The goal is an effective hole mass of 3.008 mₑ, with a tolerance of 0.100 mₑ, among 14 crystals that contain tin. We work through them one by one with LDA calculations in CP2K.

The table below lists the minimum direct gap for every candidate, taken from earlier calculations.

```
candidate   structure  minimum direct gap (eV)
Si3SnO8          P3m1                    3.585
Cs2HgSnTe4      I-42m                    1.031
Si5Sn3          P-43m                    0.613
Si3SnC4         P-43m                    1.758
SiSnC3            R3m                    0.761
ZnSnN2           R-3m                    0.795
Si13Sn             R3                    1.383
Si5GeSn2        P-42m                    0.348
MgSnO2             Cm                    2.388
Si2SnC3         I-4m2                    1.900
SnF4           I4/mmm                    3.275
Ti2SnPb3O9       P4mm                    2.215
ScInSiSnO7         P1                    3.046
TiSnPb2O6        Pmm2                    2.145
```

We can lean on what is known for crystals that contain tin. There, those with a larger minimum direct gap have mostly shown a larger effective hole mass, and this guides the choice.

We start with ZnSnN2, and its effective hole mass comes out at 0.625 mₑ. Since that's too low, we look for a larger minimum direct gap. For SnF4 the minimum direct gap is 3.275 eV, and the result is 2.994 mₑ. This result falls within the tolerance, which makes this crystal the one being looked for.